We look for the share of Zn replaced by Mg at which the mean nearest-neighbour distance of LaZn (CsCl type) reaches 3.2889 Å, within 0.0100 Å, and answer this with PET-MAD-S 1.6 calculations in UPET 0.3.1. At present the workflow accepts just the settings 0, 25, 50, 75 and 100 %.

At 75 %, the first calculation yields 3.4027 Å.

Since the value is too high and one point gives no direction, we make a second run at 25 %. It yields 3.2929 Å. This lies within the tolerance, and the search closes after two runs.